Among 11 elemental crystals, I searched for one with an elastic constant C11 of 88 GPa, within 20 GPa. The calculations used r2SCAN in the unnamed code, one candidate per run. Earlier calculations give the volume per atom of each candidate. Here they are:

```
candidate      volume per atom (Å³)
Ru (hcp)                     13.489
Hf (P6/mmm)                  22.053
Ca (fcc)                     43.127
C (P6_3/mmc)                  5.655
Sn (P6_3/mmc)                35.366
Ti (fcc)                     17.364
Cu (bcc)                     11.474
Ge (diamond)                 22.827
Lu (hcp)                     29.007
Y (fcc)                      33.112
Si (R-3)                     18.183
```

I went by a trend seen in earlier results for elemental crystals. Those with a larger volume per atom mostly have a lower elastic constant C11.

1. The search began with Ca. That gives 23 GPa.
2. The value is too low. Next came Sn, with a smaller volume per atom of 35.366 Å³. That gives 80 GPa.

That settles it, after two runs in total.